The goal is a crystal with a density of 4.29 g/cm³. A deviation of up to 0.20 g/cm³ is accepted. There are 14 crystals of space group P3m1 that contain carbon to choose from. We calculate them one by one with GFN1-xTB in tblite 0.8.0.

The table below gives the known mean atomic mass of each candidate.

```
candidate,mean atomic mass (u)
Si4GeC5,24.5
Si4Ge3C,42.8
Si3SnC4,31.4
Ti3WCN3,47.7
TaSi3Ge3C,61.9
TaSi4Ge2C3,47.5
Si4SnC3,33.4
Si5GeSnC5,32.7
HfV5CN5,42.9
Si5PbC6,35.0
Si6SnC9,24.7
Ge5PbC6,53.5
Si6Ge3Pb2C5,53.8
Si2Ge3C,47.7
```

In earlier results for crystals of space group P3m1 that contain carbon, the mean atomic mass and the density mostly rise together. A higher mean atomic mass thus points to a higher density. This guides the choice.

For Ge5PbC6, the first candidate, the density is 6.77 g/cm³. This is too high. So a crystal with a lower mean atomic mass is next: Si5PbC6, with a mean atomic mass of 35.0 u. It gives 4.78 g/cm³. The last two results define a straight line. It meets the target at a mean atomic mass of about 30.4 u. Si3SnC4, at 31.4 u, is nearest among those left. It yields 4.43 g/cm³. This meets the target of 4.29 g/cm³, so the search ends here.